This search looked among 12 crystals of space group Amm2 for one with a density of 7.1 g/cm³, within 0.2 g/cm³. Candidates were calculated one after another using TPSS in VASP. The table below gives the known mean atomic mass of each candidate.

| candidate | mean atomic mass (u) |
|---|---|
| ScTaSn2O6 | 56 |
| ScTaGe2O6 | 47 |
| BaCaSn2O6 | 51 |
| NiPd5Ge3 | 90 |
| Ba2TiPbO6 | 63 |
| ScTaPb2O6 | 74 |
| BaCaZr2O6 | 46 |
| Al2GaInP4 | 45 |
| Ba2ScTaO6 | 60 |
| Ta2W3MoN6 | 91 |
| KLaHf2O6 | 63 |
| BaCaHf2O6 | 63 |

Among crystals of space group Amm2, a higher mean atomic mass mostly went with a higher density in earlier results, and the search made use of this.

Ta2W3MoN6 was taken as the first candidate. Its density was 14.4 g/cm³.

The value exceeded the target, so the search moved to a lower mean atomic mass, taking BaCaSn2O6 (51 u). It gave 6.1 g/cm³.

A linear estimate from the last two results placed the target near a mean atomic mass of 56 u. The closest remaining candidate was ScTaSn2O6, at 56 u, which gave 6.7 g/cm³.

A straight line through the last two results put the target at a mean atomic mass of about 59 u. Of the crystals left, Ba2ScTaO6 came nearest (60 u), and it gave 7.0 g/cm³.

The search ended here, since this crystal was the one being looked for.